This part asks at which biaxial strain in the (001) plane the volume per atom of ZnCu2SnSe3S (Cm) comes to 21.41 Å³, with a tolerance of 0.02 Å³. To answer this, calculations were run with PBEsol+D3(BJ) in VASP 6.6.1. No settings other than 0, +1, +2 and +3 % can be used in the calculations.

The first run, at 0 %, gives 21.16 Å³. The current result is too low. From physics it is known that stretching a crystal usually gives it more volume. Following this, the next run used +2 % and gave 21.41 Å³. This is within the tolerance of the target, so the search ends here.